To pin down the pressure at which Ga2S3 (Cc) had a refractive index of 2.71, within 0.01, a series of PBEsol runs was made in the unnamed code. Only a fixed set of settings was available for the simulations: 0, 2, 4 and 8 GPa.

The search began at 2 GPa, which gave 2.57. The first value was too low. Without knowing which way to move, we ran a second calculation at 8 GPa, which gave 2.70. This result fell within the tolerance, so no further runs were needed. In all, the search took two runs.